Adjusting the pressure to set the maximum zone-centre phonon frequency without LO shift of AgCl (rock salt)

We sought the pressure at which AgCl (rock salt) had a maximum zone-centre phonon frequency without LO shift of 103 cm⁻¹, within 3 cm⁻¹, and answered the question with PBE in SIESTA 5.4.2. Calculations could be performed at 0, 2, 4, 6 and 8 GPa, and at these settings alone.

The search began at 6 GPa, where the value came out at 155 cm⁻¹. The value was too high. Since one run alone did not indicate the direction, a second one followed at 2 GPa, giving 126 cm⁻¹. A straight line through the last two runs reached the target at about −1.2 GPa. The nearest available setting was 0 GPa, which gave 103 cm⁻¹. Since the value was within the tolerance, the search concluded, having required three runs in all.